**Target minimum direct gap in crystals of space group C2/m that contain nitrogen**

Among 10 crystals of space group C2/m that contain nitrogen, one with a minimum direct gap of 1.559 eV, within 0.090 eV, is sought. The minimum direct gap is obtained with LDA in CP2K 2026.2, one candidate per run. The table lists the mean nearest-neighbour distance of each candidate, taken from earlier calculations.

| candidate | mean nearest-neighbour distance (Å) |
|---|---|
| Sc2Al2InN5 | 2.101 |
| Y2Sc2InN5 | 2.264 |
| Sc2AlInN4 | 2.141 |
| B2PN | 1.548 |
| Sc3In2N5 | 2.213 |
| Y2Sc3InN6 | 2.237 |
| Mg2ZnC3N6 | 1.461 |
| Al5InN6 | 1.983 |
| YSc6InN8 | 2.210 |
| AlBN2 | 1.524 |

The candidates are crystals of space group C2/m that contain nitrogen. For such crystals of space group C2/m that contain nitrogen, earlier results link a larger mean nearest-neighbour distance with a smaller minimum direct gap in most cases. The choice relies on this link.

The search starts with Sc3In2N5, which gives 1.417 eV. Below target. Next is YSc6InN8, chosen for its smaller mean nearest-neighbour distance (2.210 Å), with the result 0.252 eV. Contrary to the expected trend, YSc6InN8 moved the value away from the target. The mean nearest-neighbour distance is therefore not the only factor, and the search goes on. To bring the value up, Al5InN6 is calculated next, with a smaller mean nearest-neighbour distance of 1.983 Å. It yields 3.263 eV. On a linear estimate, the target corresponds to a mean nearest-neighbour distance of about 2.111 Å. Among the candidates not yet tried, Sc2Al2InN5 is closest with 2.101 Å. Its result is 1.522 eV. The result matches the target of 1.559 eV within the tolerance, so this crystal is the one sought.